The question here is at which biaxial strain in the (0001) plane the band gap of SiC (wurtzite) reaches 2.25 eV, within 0.02 eV. Calculations with PBEsol in Quantum ESPRESSO 7.5 answer it. Keep in mind that we can only run the calculations at -1.5, -0.75, 0, +0.75 and +1.5 %, so the answer has to be one of those settings.

A first run at 0 % gives 2.12 eV. Since the result falls short and one run says nothing about the direction, the next step is simply a test at +1.5 %. That gives 2.25 eV. This result is within the tolerance, which ends the search.